Selection of a crystal with a chosen minimum direct gap from crystals that contain indium

Among 10 crystals that contain indium, one is sought whose minimum direct gap equals 1.259 eV to within 0.080 eV. Candidates are calculated one by one with r2SCAN in the unnamed code. The table lists the volume per atom of each candidate, taken from earlier calculations.

\begin{tabular}{lrr}
\hline
candidate & structure & volume per atom (Å³) \\
\hline
ScIn2BN4 & P3m1 & 13.13 \\
Sc4InBN6 & P3m1 & 13.39 \\
Al5InSb6 & P31m & 30.31 \\
YGaIn2O6 & R3 & 12.24 \\
GaInN2 & R-3m & 10.98 \\
Al3Ga2InN6 & P31m & 11.51 \\
LiInCo4Se8 & F-43m & 19.53 \\
AlInSbAs & Pmm2 & 28.73 \\
AlIn5N6 & P31m & 14.58 \\
InAlN2 & P-3m1 & 12.55 \\
\hline
\end{tabular}

Earlier results for crystals that contain indium show that those with a larger volume per atom mostly have a smaller minimum direct gap. This guides the choice. The first candidate is AlInSbAs. Its minimum direct gap comes out as 0.573 eV. A value below the target calls for a smaller volume per atom. The choice is LiInCo4Se8, whose volume per atom is 19.53 Å³, and its result is 0.866 eV. To raise the value, a candidate with a smaller volume per atom is taken: AlIn5N6, at 14.58 Å³. The result is 0.609 eV. AlIn5N6 does not follow the expected trend, since its result lies further from the target. The volume per atom is not the only influence. The search is continued. Since the value is too low, the search moves to a smaller volume per atom. GaInN2, with 10.98 Å³, gives 1.196 eV. The search is complete. This crystal is the one that was looked for.